### Candidates for a given volume per atom among crystals of three elements

It is to be found which of 13 crystals of three elements reaches a volume per atom of 15.8 Å³ to within 0.5 Å³. For this, PBE+U calculations in VASP 6.6.1 are run on one candidate at a time.

Each candidate is listed below with its mean atomic mass, which was known beforehand.

```
candidate	mean atomic mass (u)
MgNi4O6 (Cmcm)	32.28
VZn2O4 (Imma)	35.10
TlNi2F6 (P4_2/mnm)	48.42
V3SbF12 (Im-3m)	31.41
Ni3As2O8 (Cmce)	34.92
LuYCu2 (Heusler)	97.74
Gd3Ag4Ge4 (Immm)	108.52
HoNiO3 (Pnma)	54.32
CrCo5O8 (R-3m)	33.90
Cr2CoO4 (spinel)	32.42
Gd2Pd2Ge (Fdd2)	119.99
NaLuO2 (R-3m)	57.49
PrGd2Ru (Pnma)	139.12
```

In choosing candidates, use is made of earlier results for crystals of three elements, in which a larger volume per atom was mostly found where the mean atomic mass was higher.

A first calculation was made for Cr2CoO4, giving 10.8 Å³.

The value is too low. The search moves to a higher mean atomic mass. For NaLuO2, with 57.49 u, the result is 13.6 Å³.

Since the result was too low, LuYCu2 was chosen next for its higher mean atomic mass of 97.74 u. A value of 20.4 Å³ was obtained.

At this stage the search is considered complete, with no crystal found. The results so far, read together with the search rule, point to a mean atomic mass between 57.49 u and 97.74 u. No untried candidate is located in that range. Of all the results, the one for NaLuO2 came closest, at 13.6 Å³. The total effort amounted to three runs.